### Tuning the volume per atom of NiCu7Ag2Pt2 (Pmmm) by biaxial strain in the (001) plane

The question is which biaxial strain in the (001) plane brings the volume per atom of NiCu7Ag2Pt2 (Pmmm) to 13.293 Å³, within 0.020 Å³. Each run uses PBE in SIESTA. Only the settings -3.6, -2.4, -1.2 and 0 % are available for runs.

The search starts at −1.2 % and gets 13.411 Å³. The current value is too high. As stretching a crystal usually gives it more volume, the search steps to −3.6 % and obtains 13.184 Å³.

A straight line through the last two runs reaches the target at about −2.4 %. The nearest available setting, −2.4 %, gives 13.299 Å³. The result lies within tolerance, and the search is complete after three runs.

Run log, in the order the calculations were made:

```
strain (%)  volume per atom (Å³)
−1.2                      13.411
−3.6                      13.184
−2.4                      13.299
```